Selecting one of the crystals that contain aluminium by its band gap

Among 10 crystals that contain aluminium, we seek one whose band gap is 4.401 eV, to within 0.100 eV. Each candidate is calculated in turn with PBE, using SIESTA. Before these calculations, the structures were relaxed with a different method, r2SCAN. The known values of the mean atomic mass for the candidates are given in the following table.

```
candidate   structure  mean atomic mass (u)
ScAlO3            R-3                    24
Zr3Al3C5     P6_3/mmc                    38
HfAl             Cmcm                   103
YScAlN3          Imm2                    34
TiNbAl2Ru4       R-3m                    75
LaZrAlPbO6      F-43m                    56
La3AlO6            Cm                    54
Al3Pd4Si           R3                    67
Sc2Al2InN5       C2/m                    33
TiAl6Ru3         Amm2                    51
```

For crystals that contain aluminium, earlier results indicate that the band gap is mostly smaller where the mean atomic mass is higher. The choice of candidate is guided accordingly.

For Al3Pd4Si, the first candidate, the band gap is found to be 0.000 eV.

The result falls short of the target. We therefore turn to Sc2Al2InN5, whose mean atomic mass is lower at 33 u, and obtain 1.410 eV.

Since the value is too low, the next candidate should have a lower mean atomic mass. We choose ScAlO3 (24 u), which gives 4.411 eV.

The result matches the target of 4.401 eV within the tolerance, so this is the crystal we were looking for.